# In-plane stress of Ga2CdO4 (spinel) as a function of biaxial strain in the (001) plane

At which biaxial strain in the (001) plane does the in-plane stress of Ga2CdO4 (spinel) reach 0.60 GPa, within 0.10 GPa? This is determined by calculations with MACE-MPA-0 in MACE 0.3.16. No settings other than -1, -0.5, +0.5 and +1 % were considered in the calculations.

The value obtained in the first run, at +1 %, is 1.23 GPa. The next run used −0.5 %, which gave −0.62 GPa. This setting was chosen on the side indicated by physics, since more stretching needs more tensile stress and the preceding value was too high. By a linear estimate from the last two runs, the target lies at about +0.49 %. The run is made at the nearest available setting, +0.5 %, and gives 0.62 GPa. This value lies within the tolerance, so the search was concluded after three runs.